At what biaxial strain in the (001) plane does the volume per atom of LiH (rock salt) reach 8.013 Å³, within 0.030 Å³? We answer this with PBEsol calculations in Quantum ESPRESSO. The settings open to us are limited to -2, -1, 0, +1 and +2 %.

We started at +2 %, which gives 8.164 Å³. The current value is too high. As stretching a crystal usually gives it more volume, 0 % is the sensible next step, and it gives 7.884 Å³. Linearly, the target should lie near +0.9 %. The closest setting available is +1 %, and it gives 8.024 Å³. That meets the tolerance, and the search finishes after three runs.

The table below summarises each run in turn, in the order carried out.

```
strain (%)  volume per atom (Å³)
2                          8.164
0                          7.884
1                          8.024
```